**Search among crystals of space group P6/mmm for a target elastic constant C13**

To identify which of 11 crystals of space group P6/mmm reaches an elastic constant C13 of 133.4 GPa, within 5.0 GPa, the candidates are calculated in turn with PET-OMat-S in UPET 0.3.1.

Values of the formation energy, obtained in earlier calculations, are given for each candidate in the following table.

| candidate | formation energy (eV/atom) |
|---|---|
| AgPt3B | -0.2232 |
| CaTiGa4 | -0.3119 |
| ThPt5 | -0.8283 |
| Mg2Bi | 0.0654 |
| Co6MoSi6 | -0.4613 |
| TaFe6Si6 | -0.4069 |
| Li2Pt | -0.5540 |
| LaRu3Sn2 | -0.1562 |
| SrTiGa4 | -0.2947 |
| BaTiGa4 | -0.2884 |
| Cd2Bi | 0.1133 |

The choice is guided by earlier results for crystals of space group P6/mmm, in which those with a higher formation energy mostly have a lower elastic constant C13. CaTiGa4 is calculated first and yields 36.1 GPa. This is too low, so a crystal with a lower formation energy is taken next: ThPt5, with -0.8283 eV/atom. It gives 133.4 GPa. This crystal is therefore the one sought, and the search is ended.